The aim is to find the pressure giving Cu3Pt (Cu3Au type) a volume per atom of 12.71 Å³, accurate to 0.02 Å³. Each run is a PBE calculation in GPAW 26.7.0. We can run calculations at 0, 1.5, 3 and 4.5 GPa and at no other settings.

At 0 GPa, the first value obtained is 13.03 Å³. The value so far is too high. Since pressure lowers the volume per atom, the next run moves to 1.5 GPa, which gives 12.92 Å³.

The linear estimate based on the last two results is about 4.4 GPa, so the next run is at 4.5 GPa, the nearest available setting. It gives 12.70 Å³. This meets the target of 12.71 Å³ within the tolerance, so no further runs are needed.